Calculations with PBE+D3(BJ) in CP2K, one candidate at a time, look for an in-plane Young's modulus of 116 N/m within 10 N/m among 15 single layers.

Each candidate's mean nearest-neighbour distance is already known from earlier calculations:

```
candidate  mean nearest-neighbour distance (Å)
BiSbSe3                                  2.872
Bi2S3                                    2.795
SnPbAs2                                  2.677
BiSbTe3                                  3.068
SbI3                                     3.066
InS                                      2.543
BP                                       1.848
BiI3                                     3.120
GeSnC2                                   1.921
SnC                                      2.077
BN                                       1.449
InTe                                     2.827
Bi2Te3                                   3.110
BAs                                      1.952
C                                        1.425
```

Earlier results for single layers show that a larger mean nearest-neighbour distance mostly goes with a lower in-plane Young's modulus. This guides the choice of candidates. The first candidate, BiSbSe3, gives 67 N/m. Since the target is undershot, the next candidate is InS, whose mean nearest-neighbour distance is smaller at 2.543 Å, and it returns 55 N/m. For InS the value went the wrong way, so mean nearest-neighbour distance is not the only factor. Continuing. Since the result falls short, the next pick has a smaller mean nearest-neighbour distance: BAs at 1.952 Å, yielding 118 N/m. Close enough to 116 N/m, so this is the crystal sought.